For ZnS (wurtzite), the biaxial strain in the plane normal to [001] is varied until the band gap reaches 2.63 eV within 0.01 eV. Each run is an r2SCAN calculation in the unnamed code. At present, the runs are limited to 0, +0.45, +2.28 and +3.15 %.

First, at 0 %: 2.78 eV. With the first run at an extreme setting and a result above the target, there is no room to go further out. The search continues with +0.45 % and obtains 2.77 eV. Still short of the target, though in the right direction. Going on to +2.28 % gives 2.63 eV. With 2.63 eV at +2.28 %, the target of 2.63 eV is met, and the search ends after three runs.